At what biaxial strain in the (0001) plane does the density of AlGaBiSb (P3m1) come to 5.937 g/cm³ within 0.010 g/cm³? I determined this with WC calculations in GPAW. The available runs cover -1.5, -0.75, 0, +0.75 and +1.5 % and nothing in between.

My first calculation is at 0 %. It gives 5.869 g/cm³. At this point the value was too low, and it is known that stretching a crystal usually lowers its density. Following that, I tried −1.5 %, which gave 6.006 g/cm³. By a linear estimate from the last two runs, the target lies near −0.74 %. I run the closest available setting, −0.75 %, and get 5.937 g/cm³. This result meets the target within the tolerance, and three runs were enough.